Among 12 crystals of space group Cmme, we look for one with a formation energy of -0.091 eV/atom, to within 0.020 eV/atom. Each candidate is calculated in turn, with r2SCAN in VASP 6.6.1. For each candidate we already know the mean atomic mass, shown in the table below.

<table>
<tr><th>candidate</th><th>mean atomic mass (u)</th></tr>
<tr><td>InAu3BiSb</td><td>172.75</td></tr>
<tr><td>NbAl</td><td>59.94</td></tr>
<tr><td>NbW</td><td>138.37</td></tr>
<tr><td>AgMo</td><td>101.91</td></tr>
<tr><td>InCuO</td><td>64.79</td></tr>
<tr><td>InCu3O2</td><td>56.24</td></tr>
<tr><td>Fe2Ni</td><td>56.79</td></tr>
<tr><td>ZrMoSi4</td><td>49.92</td></tr>
<tr><td>InAg3O2</td><td>78.40</td></tr>
<tr><td>VMoGe4</td><td>72.90</td></tr>
<tr><td>Sc2GeS4</td><td>41.54</td></tr>
<tr><td>InAu3O2</td><td>122.95</td></tr>
</table>

Among crystals of space group Cmme, a higher mean atomic mass mostly goes with a higher formation energy, according to earlier results. That helps us pick the next candidate. First up is Sc2GeS4, with a formation energy of -1.527 eV/atom. The value is too low. Going to a higher mean atomic mass, the next candidate is InAu3BiSb at 172.75 u, giving -0.074 eV/atom. That matches -0.091 eV/atom within the tolerance, so this crystal is our answer.